To find the biaxial strain in the (001) plane at which VBe12 (I4/mmm) attains a mean nearest-neighbour distance of 2.1579 Å, within 0.0010 Å, we performed a series of PET-OMat-S calculations with UPET. Since runs are possible only at -1, -0.5, 0, +0.5 and +1 %, the answer is restricted to these values.

The search started from 0 %, which gives a value of 2.1489 Å. It is known that stretching a crystal usually moves its atoms apart. As the current result was too low, this pointed to +1 % as the next setting, and the run there gave 2.1599 Å. The target therefore lies between the results at 0 % and +1 %, so the next calculation was made at +0.5 %, between the two. It gives 2.1544 Å. The search ended without a suitable setting. The results for the neighbouring settings +0.5 % and +1 % bracket the target of 2.1579 Å, but neither lies within the tolerance. The closer of the two is +1 %, at 2.1599 Å, and linear interpolation between them places the target at about +0.82 %.